**Which of the crystals of space group Immm has the wanted mean nearest-neighbour distance**

This entry searches 15 crystals of space group Immm for one with a mean nearest-neighbour distance of 1.59 Å, allowing 0.05 Å. I calculate candidates in turn with PET-OMAD-S, using UPET.

Each candidate's mean atomic mass is already available and appears in the table below.

| candidate | mean atomic mass (u) |
|---|---|
| MgCd2Se3 | 81 |
| HfTi3O8 | 38 |
| HfVB4 | 45 |
| Zr4HfN5 | 61 |
| CaMg3C8 | 17 |
| NbAl2C3 | 30 |
| Sc2InN3 | 41 |
| Ba3LaAs2 | 117 |
| Rb6Te2Se | 94 |
| MgHg2Se3 | 110 |
| Sc5In2N7 | 39 |
| Sn3Se2S | 91 |
| Zr2TiC3 | 44 |
| LuAl6Cu6 | 55 |
| SnPb4S5 | 111 |

Among crystals of space group Immm, the mean atomic mass and the mean nearest-neighbour distance have mostly risen together in earlier results: where the mean atomic mass is higher, the mean nearest-neighbour distance is usually larger. The search uses this as a guide.

I start with HfTi3O8, which gives 1.96 Å. Above target. The next choice is CaMg3C8, with a lower mean atomic mass of 17 u, giving 1.58 Å. That matches the target of 1.59 Å, and the search stops after two runs.